## Which of the crystals that contain fluorine has the wanted band gap

We look for a crystal among 12 crystals that contain fluorine with a band gap of 2.61 eV. A deviation of up to 0.30 eV is accepted. Each candidate is calculated separately with Quantum ESPRESSO at the PBE+D3(BJ) level. We did not relax the structures again here. They had already been relaxed with PBEsol.

Each candidate comes with a known mean atomic mass, shown here.

| candidate | mean atomic mass (u) |
|---|---|
| HgPbF3 (R3c) | 93.0 |
| CaF2 (fluorite) | 26.0 |
| CsSrF3 (cubic perovskite) | 55.5 |
| Ca2Mg2OF6 (Pmmn) | 23.5 |
| Ag3Cl2F (I4/mmm) | 68.9 |
| InF3 (ReO3 type) | 43.0 |
| Mg2Hg2OF6 (Pmmn) | 52.7 |
| CsSnF3 (cubic perovskite) | 61.7 |
| CsPbF3 (cubic perovskite) | 79.4 |
| Mg2Zn2OF6 (Pmmn) | 28.1 |
| Ba2Na2H3F3 (P-4m2) | 38.1 |
| NaLi2F3 (Immm) | 15.6 |

Among crystals that contain fluorine, a higher mean atomic mass mostly goes with a smaller band gap. This comes from earlier results. It helps us pick the next candidate.

The search begins with CsSrF3, which gives 6.50 eV. This is too high. So we pick a crystal with a higher mean atomic mass: HgPbF3, at 93.0 u. It gives 0.00 eV. A linear estimate from the last two points suggests a mean atomic mass near 77.9 u. The closest remaining crystal is CsPbF3, at 79.4 u. The result is 2.78 eV. The result is close enough to the target. So this crystal is the one we wanted.